At which biaxial strain in the (001) plane does the mean nearest-neighbour distance of Co3NiC2 (Pm) reach 1.872 Å, within 0.001 Å? This is determined here through PBEsol calculations in VASP. Results can be obtained at -2.4, -1.2, 0, +1.2 and +2.4 %. Intermediate or additional settings are not available.

At −2.4 %, the initial calculation yields 1.857 Å.
At this stage the result is too low. It is known that stretching a crystal usually moves its atoms apart. The search therefore moves to −1.2 %, where the value is 1.865 Å.
The straight line through the previous two results meets the target at about −0.1 %. Taking the nearest available setting, 0 %, the value obtained is 1.869 Å.
On a linear estimate from the last two runs, about +0.9 % is required. The run at +1.2 %, closest to this, gives 1.872 Å.
The value is sufficiently close to the target of 1.872 Å, and the search is complete after four runs.